Finding a crystal with a target band gap among crystals that contain indium

Which of 10 crystals that contain indium has a band gap of 1.501 eV, within 0.050 eV? We calculate the band gap of one candidate at a time with r2SCAN+D4 in VASP 6.6.1. The following table collects the mean nearest-neighbour distance of each candidate, as known from earlier calculations.

```
candidate,mean nearest-neighbour distance (Å)
InBiS3 (R3m),2.6609
InBiTe3 (R3m),3.0040
NaInCl4 (P3m1),2.6376
Al5InAs5P (Cm),2.4418
InBiSe3 (R3m),2.7883
AgInTe2 (I-42d),2.7873
GaInAg2O4 (P2/m),2.0417
AgInTe2 (P4/mmm),2.9695
Ga2InP3 (P6_3mc),2.3833
AlInTeSe (Pm),2.5610
```

Earlier results for crystals that contain indium show that those with a larger mean nearest-neighbour distance mostly have a smaller band gap. This trend guides the choice of candidates. We begin with AlInTeSe, which gives 1.243 eV. The result falls short. The next candidate, Al5InAs5P, has a smaller mean nearest-neighbour distance of 2.4418 Å and yields 1.535 eV. That matches the target of 1.501 eV, and the search ends after two runs.